**Screening films with (11-20) faces for a target value of ionisation energy**

The question here is which of 13 films with (11-20) faces has an ionisation energy of 5.06 eV, within 0.05 eV. The ionisation energy is calculated with PBE in Quantum ESPRESSO 7.5, for one candidate at a time. As a starting point, the following table lists the band gap for each candidate, as known from earlier calculations.

```
candidate,crystal structure,film,band gap (eV)
Hf2SN2(11-20),P6_3/mmc,5.4 Å,1.4
GaInAsN(11-20),–,"8 Å, As at the surface",0.5
In5As3P2(11-20),R3m,6.5 Å,0.6
ZnHgSeS(11-20),R3m,8.3 Å,1.1
Cu3AuSO(11-20),R3m,9.8 Å,0.8
RbKGeF6(11-20),P3m1,8.8 Å,5.3
ZnTe(11-20),wurtzite,4.3 Å,2.7
CsK3Cl4(11-20),R-3m,4.6 Å,4.5
MgHg4S5(11-20),R3m,4.2 Å,1.5
HgGeAsN(11-20),P3m1,7.7 Å,0.9
Cd2AsCl(11-20),P3m1,6.8 Å,1.0
MgGaInO4(11-20),R3m,8.5 Å,1.7
ZnAlInS4(11-20),R3m,7.9 Å,1.5
```

The candidates are chosen with a rule drawn from earlier results for films with (11-20) faces, in which those with a larger band gap have mostly shown a higher ionisation energy.

We begin with RbKGeF6(11-20), for which the calculation gives 7.97 eV. This is too high, so a crystal with a smaller band gap comes next: GaInAsN(11-20), whose band gap is 0.5 eV. It gives 5.08 eV. This is the crystal that was sought, and the search ends here.